**The share of Cu replaced by Ni at which AlCu (C2/m) reaches the wanted mean nearest-neighbour distance**

In this part we want to find the share of Cu replaced by Ni at which the mean nearest-neighbour distance of AlCu (C2/m) reaches 2.417 Å, within 0.002 Å. To answer this we ran calculations with SevenNet-0 in SevenNet 0.13.0. Our choice was restricted to the settings we could actually run, which were 0, 20, 60, 80 and 100 %.

At 100 %, the result is 2.404 Å.

The value from the first run, at the extreme setting, was too low. With only one direction left to go, we moved on to 80 %. This run gave 2.411 Å.

From a straight line through the last two runs we expect the target at about 63 %. The nearest setting is 60 %, giving 2.416 Å.

That is within the tolerance, so the search stops here.